## Determination of the biaxial strain in the (001) plane at which TaCrN2 (P4/mmm) attains a specified mean nearest-neighbour distance

The task is to find the biaxial strain in the (001) plane at which TaCrN2 (P4/mmm) has a mean nearest-neighbour distance of 2.0918 Å, to within 0.0020 Å. The answer is sought through PBEsol calculations in GPAW. Runs can be performed only at 0, +1.5, +3 and +4.5 %.

The first calculation, at 0 %, yields 2.1124 Å. At the extreme setting used first, the value was too high. This leaves only the settings on one side to be tried. The run at +1.5 % gives 2.1019 Å. A straight line through the last two runs reaches the target at about +2.9 %. The nearest available setting, +3 %, gives 2.0906 Å. The result meets the target within the tolerance, and the search stops here, after three runs.